The question now is at which biaxial strain in the (001) plane the in-plane stress of TiCoAuMo (P4mm) reaches 2.23 GPa, to within 0.40 GPa. I answer it with PBE calculations in VASP. The runs I have available cover -1.6, -0.8, +0.8 and +1.6 % and nothing in between.

Starting at -0.8 %, I find -1.94 GPa.

The value so far is too low. Since more stretching needs more tensile stress, I move to +0.8 %, which gives 1.98 GPa. The result lies within the tolerance of the target, so I am done after two runs.